**Finding the biaxial strain in the (001) plane that gives LuYNi4Si4 (C2/m) the wanted strain normal to the plane**

For LuYNi4Si4 (C2/m), we search for the biaxial strain in the (001) plane that gives a strain normal to the plane of -0.602 % within 0.100 %, calculating each setting with SevenNet-l3i5 in SevenNet 0.13.0. Keep in mind that calculations are available only at -1.5, -0.75, +0.75 and +1.5 %, so the answer has to be one of these settings.

Starting at +1.5 %, we find -1.255 %. So far the result is too low. Recall that a crystal that is stretched in a plane usually gets thinner across it. Following that, we try -0.75 % next and obtain 0.655 %. Fitting a straight line to the last two results suggests +0.73 %. Rounding to the nearest available setting, we run +0.75 % and get -0.636 %. That is within the tolerance, which ends the search after three runs.